For GaCuO2 (R-3m), the aim is to locate the share of Ga replaced by In at which the band gap equals 0.95 eV within 0.03 eV. The runs below were done with PBEsol in VASP 6.6.1. For this question the available runs cover 0, 33.3, 66.7 and 100 % only.

The opening run is made at 100 % and comes out at 0.36 eV. The opening run sat at the end of the available range and fell short of the target. Only one direction is left to try, so 33.3 % follows, with a result of 0.66 eV. That moved toward the target without reaching it. Going further, to 0 %, gives 0.93 eV. This result lies within the tolerance, and the search ends.